# Searching crystals that contain palladium for a given bulk modulus

Question: which of 9 crystals that contain palladium has a bulk modulus of 155.8 GPa, within 3.0 GPa? We calculate the bulk modulus with SevenNet-l3i5 in SevenNet, one candidate at a time. Here is the formation energy of each candidate, known from earlier calculations:

| candidate | structure | formation energy (eV/atom) |
|---|---|---|
| CoPdSi2Ge2 | R-3m | -0.282 |
| LuPd4P2 | P4_2/mnm | -0.807 |
| Ca2MgPdPt | Imm2 | -0.781 |
| TiV3Pd4Si4 | Pm | -0.591 |
| Fe3Ni7PdPt | Pmmm | -0.078 |
| LiPd2Ge | Heusler | -0.617 |
| PdPtSi2 | P2_1/m | -0.614 |
| Co3Pd | Imm2 | 0.057 |
| TiPd4Ge | P-6m2 | -0.555 |

In earlier results for crystals that contain palladium, formation energy and bulk modulus mostly rise together: a higher formation energy, a higher bulk modulus. That tells us where to look.

1. The first crystal calculated is Co3Pd. Result: 176.8 GPa.
2. The result is above the target, so we move to a lower formation energy. Fe3Ni7PdPt has -0.078 eV/atom and gives 210.4 GPa.
3. The rule of thumb fails for Fe3Ni7PdPt: its result moves away from the target. The formation energy is not the whole story, and we keep going. Since that is too high, we pick a crystal with a lower formation energy, namely TiPd4Ge at -0.555 eV/atom. It gives 154.2 GPa.

TiPd4Ge gives 154.2 GPa, which meets the target of 155.8 GPa. That took three runs.